CaSiO3 (cubic perovskite): adjusting strain along [001] under uniaxial stress to obtain a required mean nearest-neighbour distance

This brief records a search for the strain along [001] under uniaxial stress that brings the mean nearest-neighbour distance of CaSiO3 (cubic perovskite) to 1.906 Å, to within 0.001 Å, using r2SCAN as implemented in VASP. The admissible settings are limited to -4.5, -3, -1.5 and 0 %.

Starting at -1.5 %, the value obtained is 1.926 Å.

At this stage the result is too high. It is known that stretching a crystal usually moves its atoms apart. The search therefore moves to -4.5 %, where the value is 1.907 Å.

The target is thereby reached within the tolerance, which ends the search after a total of two runs.